Target: mean nearest-neighbour distance of Ir (fcc) equal to 2.690 Å ± 0.003 Å, varying the shear strain between [110] and [001]. Method: PBEsol+SOC, run in VASP. The set of permitted settings is restricted to 0, +1.5, +3 and +4.5 %.

Run 1: at 0 %, result 2.713 Å. With +1.5 %, the next run gives 2.698 Å. This setting was chosen because the first run, made at the outermost available setting, gave a value above the target, which leaves settings on one side only. From the last two runs a linear estimate gives about +2.3 %, so the next run is at +3 %, the nearest setting to it. It returns 2.684 Å. Between the neighbouring settings +1.5 % and +3 % the result passes 2.690 Å, yet both results lie outside the tolerance. The best available setting is +3 %, giving 2.684 Å. A linear estimate puts the target at roughly +2.4 %.